# A search among crystals of three elements for a target density

The question considered here is which of 11 crystals of three elements reaches a density of 7.705 g/cm³ to within 0.100 g/cm³. Calculations in SIESTA 5.4.2 with optB88-vdW address it, candidate by candidate.

The mean atomic mass of each candidate is already known and is listed in the following table.

```
candidate         mean atomic mass (u)
ZrSeS (P2/m)                     67.42
In7Sb3P4 (R3m)                   92.35
ReTcO6 (P4/mmm)                  47.40
SiPbP2 (P3m1)                    74.31
Sc2Ge2S5 (P-3m1)                 43.94
AuTe2I (Pmma)                   144.77
ReSnTe4 (P2/m)                  135.89
Cu4SbAs (P4mm)                   75.14
Y4PTe3 (Pm-3m)                   96.17
CdCoSe2 (P-4m2)                  82.32
Li2WO4 (spinel)                  37.39
```

In selecting candidates, use is made of the observation, based on earlier results for crystals of three elements, that a higher mean atomic mass is mostly associated with a higher density. Starting with CdCoSe2, the calculated density is 5.657 g/cm³. To raise the result, a candidate with a higher mean atomic mass is selected, namely ReSnTe4 (135.89 u). It yields 7.555 g/cm³. A linear estimate from the last two results puts the target near a mean atomic mass of 140.12 u. The closest remaining candidate is AuTe2I (144.77 u), which yields 7.670 g/cm³. With this result, the crystal sought has been found, the target of 7.705 g/cm³ having been met after three runs.